Which pressure gives the target elastic constant C33 for Ru (hcp)

The question was at which pressure the elastic constant C33 of Ru (hcp) reached 730.2 GPa, within 2.0 GPa. I answered it with calculations using PBEsol in VASP. I was limited to runs at 0, 1.5, 3 and 4.5 GPa, so no intermediate settings were tried.

At 1.5 GPa, the first result was 716.8 GPa. The value was below the target, but a single run gave no direction, so I tried 3 GPa as well. That gave 728.9 GPa. That was within the tolerance of the target, so the search stopped there.